The aim is to find, among 9 crystals of space group I-4m2, one with a band gap of 0.54 eV (tolerance 0.05 eV). Each candidate is calculated in turn with vdW-DF-cx in SIESTA. The table lists the formation energy for each candidate, from previous calculations.

| candidate | formation energy (eV/atom) |
|---|---|
| ZrBN2Cl | -1.4458 |
| Ga3In2Sb5 | -0.0892 |
| Sc2H2C | -0.2992 |
| Lu2H2C | -0.2003 |
| GeBiSbS4 | -0.3489 |
| CdHg4Te5 | -0.1623 |
| La2H2C | -0.0929 |
| Al3SbAs2 | -0.3505 |
| Y2H2C | -0.2385 |

In crystals of space group I-4m2, the formation energy and band gap have mostly moved in opposite directions in earlier results: a higher formation energy, a smaller band gap. That is used to pick the next candidate.

Starting with ZrBN2Cl, the band gap comes out as 2.49 eV. Too high, so next a crystal with a higher formation energy: Al3SbAs2 (-0.3505 eV/atom), which gives 1.20 eV. Above target, so the next candidate has a higher formation energy: La2H2C at -0.0929 eV/atom. It gives 0.00 eV. Linear estimate from the last two points: formation energy about -0.2088 eV/atom. Nearest candidate left: Lu2H2C at -0.2003 eV/atom. Result: 0.53 eV. That is close enough to 0.54 eV to be within the tolerance, so this crystal is the one sought.